The biaxial strain in the (001) plane is varied for Ba2Bi2O5 (P2_1/c). The aim is an effective electron mass of 0.649 mₑ, with a tolerance of 0.005 mₑ. VASP computes each run with PBE. Only the following settings can be computed: -2.4, -1.2, 0, +1.2 and +2.4 %.

The search begins at 0 %. This gives 0.673 mₑ.

The value lies above the target. The direction is not yet known. So we try -1.2 %, which gives 0.698 mₑ.

The linear estimate from the last two runs is about +1.2 %. We run the nearest setting, +1.2 %. The result is 0.648 mₑ.

This is within the tolerance. The search ends.